Screening crystals that contain yttrium by c-axis thermal expansion coefficient at 300 K

Goal: find which of 10 crystals that contain yttrium has a c-axis thermal expansion coefficient at 300 K of 29.37 ×10⁻⁶/K, within 1.00 ×10⁻⁶/K. We calculate the c-axis thermal expansion coefficient at 300 K one candidate at a time with PET-OMAD-S in UPET.

Each candidate's Debye temperature is known from previous calculations and listed below.

| candidate | structure | elastic Debye temperature (K) |
|---|---|---|
| YAu2 | I4/mmm | 222.9 |
| YSc2InN4 | R-3m | 627.1 |
| LiYSe2 | R-3m | 281.4 |
| YScP2O8 | I-4m2 | 624.1 |
| Y2ScAlN4 | R-3m | 649.9 |
| Y2ScGaN4 | R-3m | 504.2 |
| KYSe2 | R-3m | 261.3 |
| YSc2N3 | P-3m1 | 770.1 |
| KYO2 | R-3m | 461.9 |
| NaYSe2 | R-3m | 265.1 |

Earlier work on crystals that contain yttrium suggests a rule of thumb: where the Debye temperature is higher, the c-axis thermal expansion coefficient at 300 K is mostly smaller. We follow it here.

The first run is YScP2O8, giving 7.02 ×10⁻⁶/K. That falls short. Trying a lower Debye temperature with KYO2 (461.9 K) gives 29.29 ×10⁻⁶/K. That settles it: this is the crystal we were looking for.